# CrMo3N4 (P2/m): finding the right biaxial strain in the (001) plane for a target mean nearest-neighbour distance

Take CrMo3N4 (P2/m). Which biaxial strain in the (001) plane gives it a mean nearest-neighbour distance of 2.124 Å, to within 0.001 Å? We'll find out by running PET-OMat-S in UPET 0.3.1. We can't pick any setting we like. We can run at 0, +1, +2 and +3 %, and only there.

The first run is at 0 %, and it gives 2.117 Å. The last value was too low. We know stretching a crystal usually moves its atoms apart. That tells us the side to search. +1 % is next, and it gives 2.124 Å. That is close enough to 2.124 Å. The search is done after two runs.